### Search among sheets that contain tellurium for a target minimum direct gap

I looked among 8 sheets that contain tellurium for a minimum direct gap of 2.9 eV, within 0.1 eV. The minimum direct gap was calculated for one candidate after another, with r2SCAN+D3(BJ) in VASP.

I start from the mean nearest-neighbour distances obtained in earlier calculations, which the table below gives for each candidate.

| candidate | form | mean nearest-neighbour distance (Å) |
|---|---|---|
| Sb2TeSeS | 3 layers | 2.82 |
| ScSbTe2Se | single layer | 2.85 |
| Ga2TeSe | parallel, Te over Se | 2.50 |
| W3MoTeS7 | 2 layers | 2.43 |
| GaTeCl | single layer | 2.33 |
| BiSb3Te3Se3 | single layer | 2.88 |
| Sb6Te7Se2 | 2 layers | 2.91 |
| WTeSe | 3 layers | 2.60 |

I relied on a trend seen in earlier results for sheets that contain tellurium: where the mean nearest-neighbour distance is larger, the minimum direct gap mostly falls.

1. The first candidate is W3MoTeS7, and its minimum direct gap comes out as 1.3 eV.
2. The result lies below the target, so the next candidate was GaTeCl, with a smaller mean nearest-neighbour distance of 2.33 Å. Its result is 2.9 eV.

This is the crystal sought, with a value that matches 2.9 eV within the tolerance.